I looked for the strain along [0001] under uniaxial stress that brings the volume per atom of TiTa2C3 (P-3m1) to 10.836 Å³, within 0.010 Å³, using PBE in GPAW and trying one setting after another. Runs are possible only at -3.6, -2.4, -1.2 and 0 %, so that is the set of settings to choose from.

My starting point was -3.6 %, and the result there was 10.708 Å³.
Since the value was too low and stretching a crystal usually gives it more volume, the sensible next step was -2.4 %. It gave 10.775 Å³.
The last two runs, joined by a straight line, point to about -1.3 %. I ran the nearest setting available, -1.2 %, which came out at 10.843 Å³.
Since this lies within the tolerance, the search was complete after three runs.